The target was a minimum direct gap of 1.4 eV, within 0.1 eV, among 11 crystals that contain sulfur. Calculations used r2SCANh in VASP, one candidate at a time. The geometries came from an earlier relaxation with PBE+D3(BJ). The candidates and their known mean atomic masses are listed below.

| candidate | structure | mean atomic mass (u) |
|---|---|---|
| GaIn3Se2S2 | P3m1 | 79.53 |
| Mo4Te2Se3S3 | P3m1 | 81.01 |
| Ga2SeS | R3m | 62.62 |
| MoS2 | R3m | 53.36 |
| Al2SeS | R3m | 41.25 |
| SnS2 | CdI2 type | 60.94 |
| GaS | R-3m | 50.89 |
| SnS2 | Fd-3m | 60.94 |
| In2SeS | R3m | 85.17 |
| WS2 | R3m | 82.65 |
| SnS2 | Pa-3 | 60.94 |

The search drew on earlier results for crystals that contain sulfur, in which a higher mean atomic mass mostly coincided with a smaller minimum direct gap. Candidate 1, Ga2SeS, gave a minimum direct gap of 2.0 eV. Above target, so the search moved to a higher mean atomic mass: GaIn3Se2S2 (79.53 u) gave 1.6 eV. Since the value exceeded the target, WS2 was chosen for its higher mean atomic mass of 82.65 u. Its result was 2.5 eV. For WS2, the value went the wrong way despite the rule of thumb. The mean atomic mass alone did not decide the outcome, and the search went on. Since the value exceeded the target, In2SeS was chosen for its higher mean atomic mass of 85.17 u. Its result was 1.4 eV. With this result inside the tolerance, the crystal was identified and no further candidates were examined. The search used four runs.